# Which of the crystals that contain caesium has the minimum direct gap we want

The question is which of 12 crystals that contain caesium has a minimum direct gap of 1.76 eV, within 0.30 eV. I calculated the minimum direct gap for one candidate at a time, with HSE06@PBE in GPAW 26.7.0. The crystal structures had been relaxed beforehand with LDA, a different method from the one used here.

For all candidates, the mean atomic mass is known beforehand:

| candidate | structure | mean atomic mass (u) |
|---|---|---|
| Cs2HfF6 | P-3m1 | 62.0 |
| CsLiPb2Cl6 | P4/mmm | 76.7 |
| Cs2MgPbBr6 | Pmm2 | 97.7 |
| Cs2Zn3SN2 | P6/mmm | 65.3 |
| Cs4WTeO6 | P3 | 78.3 |
| Cs2Nb2I3Br3 | Amm2 | 107.2 |
| Cs2GeCl6 | Fm-3m | 61.2 |
| Cs2SnPbI6 | P4/m | 135.3 |
| Cs2ZnPbBr6 | Pmm2 | 101.8 |
| Cs2ZrF6 | P-3m1 | 52.3 |
| Cs2CdPbBr6 | Pmm2 | 106.5 |
| CsPbF3 | cubic perovskite | 79.4 |

The choice was guided by earlier results for crystals that contain caesium. In those, a higher mean atomic mass mostly came with a smaller minimum direct gap.

I started with Cs2MgPbBr6, which gives 2.57 eV.

Too high, so I picked Cs2CdPbBr6, whose mean atomic mass is higher at 106.5 u. Its result is 2.38 eV.

The last two results, on a straight line, reach the target at a mean atomic mass near 135.2 u. Among the candidates left, Cs2SnPbI6 is nearest with 135.3 u. It comes out at 0.95 eV.

The result is below the target. I moved to a crystal with a lower mean atomic mass, Cs2Nb2I3Br3 with 107.2 u. It comes out at 1.64 eV.

So this is the crystal that meets 1.76 eV.